### A search among crystals of space group C2/m for a prescribed Fermi velocity

Among 16 crystals of space group C2/m, one with a Fermi velocity within 0.3 ×10⁵ m/s of 9.6 ×10⁵ m/s is sought. Calculations are performed with PBE in VASP for a single candidate at a time.

For each candidate, the volume per atom is available from earlier calculations. The values are as follows.

```
candidate  volume per atom (Å³)
InCuTe2                  25.393
Al3Ga                    16.891
NaCoO2                   10.576
NiPd                     13.244
In2Cu                    21.614
CoRu                     12.240
NiAg2Hg                  16.988
GaAuS2                   18.446
GaInSb2                  26.122
Co3Ru                    11.606
Ta2H                     12.878
FeAu3                    16.703
NiCu                     11.363
GaAlSb2                  23.877
FeCo2Ni                  11.098
Al3Ir                    14.817
```

Earlier results for crystals of space group C2/m show that those with a larger volume per atom mostly have a higher Fermi velocity. This guides the choice of candidates. The search begins with FeAu3, which gives 3.8 ×10⁵ m/s. The value is below the target. A larger volume per atom is therefore sought, and InCuTe2 (25.393 Å³) is calculated next, giving 5.7 ×10⁵ m/s. This is too low, so a crystal with a larger volume per atom is taken next. The choice is GaInSb2, with a volume per atom of 26.122 Å³, and it gives 9.6 ×10⁵ m/s. It is thus the crystal that was sought, and the search ends here.